The question here is at which strain along [110] under uniaxial stress the transverse strain of ZnFe5O8 (F-43m) reaches 0.4 %, within 0.1 %. I answered it with PET-OMat-S calculations in UPET 0.3.1. Keep in mind that we can run it at -2.4, -1.2, +1.2 and +2.4 %, and at no other setting.

At -2.4 %, the first calculation gave 0.8 %.
Up to now the value is too high. It is known that a crystal that is stretched in one direction usually shrinks across it. Following that, the search moves on to +1.2 %, where the result is -0.4 %.
A linear estimate from the last two runs gives about -1.2 %. The next run was therefore at -1.2 %, the nearest available setting, with a result of 0.4 %.
This result is close enough to 0.4 %, so no further runs are needed. The search took three runs in total.